Let's find a crystal among 12 crystals of four elements whose volume per atom is 14.122 Å³, within 0.500 Å³. We run VASP with PBE on one candidate at a time. We don't have to calculate the mean atomic mass. It is already known for all candidates:

| candidate | structure | mean atomic mass (u) |
|---|---|---|
| BaFeSbF | P4/nmm | 83.5 |
| NbCrS2O2 | Cmmm | 40.2 |
| In4SbAsP2 | Pmm2 | 89.7 |
| Sr2HfSnO6 | P4/mcc | 56.8 |
| Ta2NbCN2 | Pm | 82.5 |
| Dy2TmMn2Si3 | Cmcm | 86.0 |
| HfTaMoC3 | P3m1 | 81.9 |
| TmMn6InSn5 | P-6m2 | 92.8 |
| ZrHfSi2O8 | P422 | 37.8 |
| LaFe2CoSi2 | P6/mmm | 61.0 |
| AlInSb2N4 | P3m1 | 55.2 |
| La3TbV8As8 | P4/mmm | 79.1 |

Among crystals of four elements, earlier results show that a higher mean atomic mass mostly comes with a larger volume per atom. This guides which candidate we try next.

We start with ZrHfSi2O8, and its volume per atom comes out as 9.858 Å³. With the value below the target, AlInSb2N4 is tried next for its higher mean atomic mass of 55.2 u. The result is 16.166 Å³. The result exceeds the target. The next choice, NbCrS2O2, has a lower mean atomic mass of 40.2 u and gives 14.463 Å³. That matches the target of 14.122 Å³, and we can stop after three runs.